# InTe (rock salt): density as a function of strain along [111] under uniaxial stress

Calculations with AM05, performed in SIESTA 5.4.2, were used to establish at which strain along [111] under uniaxial stress the density of InTe (rock salt) came to 6.755 g/cm³ within a tolerance of 0.006 g/cm³. Runs were possible only at the following settings: -2.4, -1.2, 0, +1.2 and +2.4 %.

Starting at 0 %, the calculation gave a value of 6.744 g/cm³. The current value was too low, and because stretching a crystal usually lowers its density, the search turned to the side this implied. At -1.2 % the result was 6.773 g/cm³. Between the neighbouring settings -1.2 % and 0 % the value passed the target of 6.755 g/cm³, yet both results remained outside the tolerance. Setting 0 % gave the closest value, 6.744 g/cm³, and a straight line through the two results reached the target near -0.5 %.